For LiInO2 (I4_1/amd), the density depends on the strain along [001] under uniaxial stress. Runs with PBEsol in the unnamed code are used to find where it equals 5.827 g/cm³, within 0.007 g/cm³. The available runs are limited to -2, -1, 0, +1 and +2 %.

Starting at 0 %, we obtain 5.856 g/cm³.

The value so far is too high. It is known that stretching a crystal usually lowers its density. The next setting is therefore +1 %, on the side this points to. It gives 5.823 g/cm³.

This meets the target of 5.827 g/cm³ within the tolerance. The search stops after two runs.

An interpolation between the runs places the exact value of 5.827 g/cm³ near +0.88 %.